The aim is to find the share of Ni replaced by Pd at which Ni3C (R-3c) has a mean nearest-neighbour distance of 2.000 Å, within 0.020 Å. Method: HSE06 in the unnamed plane-wave code. The available settings are 0, 16.7, 50, 83.3 and 100 %, and no others can be run.

First run: 100 %, result 2.048 Å. Starting at the extreme setting left a value that is too high. Every remaining setting lies on one side. The next run uses 83.3 % and gives 1.972 Å. No available setting reaches 2.000 Å within the tolerance. The results for 83.3 % and 100 %, which are neighbours, enclose it. Of these, 83.3 % is closer, giving 1.972 Å. Drawing a straight line between them, the target is met near 89 %.